# Finding the pressure that gives ZrHf3Si4 (Pmm2) the wanted lattice parameter c

For ZrHf3Si4 (Pmm2), the lattice parameter c should come to 4.56 Å, within 0.04 Å, and the task is to find the pressure that does this. Calculations are made with MACE-MPA-0 in MACE. The calculations can be set up at 0, 3, 6, 9 and 12 GPa, and at no other settings.

The run at 3 GPa comes out at 4.81 Å. So far the result is too high. It is known that pressure usually shortens the lattice parameters. That points to 6 GPa as the next setting, and it gives 4.72 Å. From the last two runs, a linear estimate gives 11.3 GPa. The closest setting available is 12 GPa, and it gives 4.46 Å. Linearly, the last two runs point to about 9.7 GPa. The run at 9 GPa, as close as the settings allow, gives 4.64 Å. Between 9 GPa and 12 GPa the result passes the target of 4.56 Å, but neither of these two neighbouring settings lands within the tolerance. The nearest result is 4.64 Å, from 9 GPa. A straight-line estimate puts the target at about 10.3 GPa.